**Tuning the work function of YP (rock salt) by thickness of a film with (001) faces**

For YP (rock salt), we seek the thickness of a film with (001) faces at which the work function equals 4.156 eV within 0.010 eV, using PBE calculations in GPAW. Structural relaxation was done beforehand, with PBEsol. For reference, the available settings are 5.6, 11.2, 16.8 and 22.4 Å, and no others.

The search starts at 11.2 Å, with a result of 4.024 eV. With the value too low and only one point so far, we add a run at 16.8 Å, which gives 4.133 eV. The last step went the right way but not far enough, so the next run is at 22.4 Å, further on. It gives 4.160 eV. The value is now close enough to 4.156 eV, and the search ends after three runs.